For La4FeCuO8 (Cmmm), the biaxial strain in the (010) plane is sought that yields a strain normal to the plane of 1.2 %, with a tolerance of 0.1 %. Answers are obtained from PBEsol calculations carried out with VASP. Calculations could be carried out only at -1.6, -0.8, +0.8 and +1.6 %.

At +0.8 %, the first result is -0.6 %.

The current value is too low. As a crystal that is stretched in a plane usually gets thinner across it, the appropriate next setting is -1.6 %, for which the calculation returned 1.2 %.

The value thus meets the target of 1.2 % within the stated tolerance, and the search ends here after two runs.